## The transverse speed of sound of ScIn3O6 (R3) as a function of share of In replaced by Ga, with a search for a target value

I look for the share of In replaced by Ga at which the transverse speed of sound of ScIn3O6 (R3) comes to 3.298 km/s, within 0.030 km/s, using PBE in Quantum ESPRESSO. Runs were possible only at 0, 33.3, 66.7 and 100 %, so the answer is limited to these settings.

The run at 100 % comes first and gives 3.769 km/s. At the extreme setting used first, the computed value is too high. The remaining settings lie on a single side, and 33.3 % is taken next. It gives 3.301 km/s. It meets the target of 3.298 km/s within the tolerance, so I made no further runs.